Which of 11 crystals of space group C2/m has a band gap of 4.42 eV, within 0.20 eV? The band gap is calculated with WC in GPAW, one candidate at a time. Geometries were taken from a prior relaxation with PBEsol.

Known values of the mean atomic mass for all candidates are given below.

\begin{tabular}{lr}
\hline
candidate & mean atomic mass (u) \\
\hline
ZrSi3O8 & 25 \\
LiGaCo2O4 & 32 \\
SbTeSe & 109 \\
Ta8Nb2C5 & 113 \\
MgNb2O6 & 34 \\
Zn3Sn2Te5 & 107 \\
Si3SnO8 & 28 \\
Al2O3 & 20 \\
Mg4ZrTiO8 & 26 \\
MgTa2O6 & 54 \\
Mn4FeNiB4 & 38 \\
\hline
\end{tabular}

For crystals of space group C2/m, earlier results link the mean atomic mass to the band gap: where the mean atomic mass is higher, the band gap is mostly smaller. The choice of candidates follows this.

1. The first candidate is Mn4FeNiB4, with a band gap of 0.00 eV.
2. The target lies above this value, so Al2O3, at a lower mean atomic mass of 20 u, is calculated next: 4.57 eV.

This crystal meets the target of 4.42 eV, so the search stops here.